For Ni2Ir2SiGe3 (Pm), we search for the pressure that gives a lattice parameter b of 3.331 Å, within 0.006 Å, using PBE as implemented in SIESTA. We compute this quantity only at 0, 4, 8, 12 and 16 GPa.

The search begins at 4 GPa, which yields 3.429 Å. So far the value is too high. The known trend that pressure usually shortens the lattice parameters points toward 8 GPa, and the run there produces 3.399 Å. From a linear estimate, the target lies at about 17.1 GPa. The nearest setting we can use is 16 GPa, and it yields 3.329 Å. This result lies within the tolerance, and the search ends.

The table below lists all runs described above in the order in which we performed them.

```
pressure (GPa),b (Å)
4,3.429
8,3.399
16,3.329
```